The task is to find, among 14 crystals that contain arsenic, a crystal whose maximum zone-centre phonon frequency without LO shift is 817.37 cm⁻¹, allowing a deviation of 10.00 cm⁻¹. We calculate the candidates one after another with SevenNet-0 in SevenNet 0.13.0.

Earlier calculations have already given the bulk modulus of every candidate. These values are collected in the following table.

```
candidate	bulk modulus (GPa)
CaMgAsCl (Pmm2)	38
AlGa2As2P (Pm)	68
Al3GaSb2As2 (P3m1)	52
Al4Sb3As (Cm)	52
Ga6AsP5 (R3)	72
LaGdAs2O8 (I-4m2)	112
Y4As3F3 (P2/m)	67
Al2In2SbAs3 (R3m)	51
CuAgSi4As6 (Cm)	61
InBSbAs (Pm)	22
GaInAsN (P3m1)	65
Al4SbAs2P (R3m)	65
Al6SbAsP4 (Cm)	80
Ga5InSb3As3 (Cm)	44
```

Within crystals that contain arsenic, earlier results show that the maximum zone-centre phonon frequency without LO shift is mostly higher when the bulk modulus is higher. This observation guides the choice that follows. We begin with GaInAsN. Its maximum zone-centre phonon frequency without LO shift comes out as 398.61 cm⁻¹. This is too low, so we next choose a crystal with a higher bulk modulus: LaGdAs2O8, whose bulk modulus is 112 GPa. It gives 818.94 cm⁻¹. This is the crystal we were looking for, and the search ends here after two runs.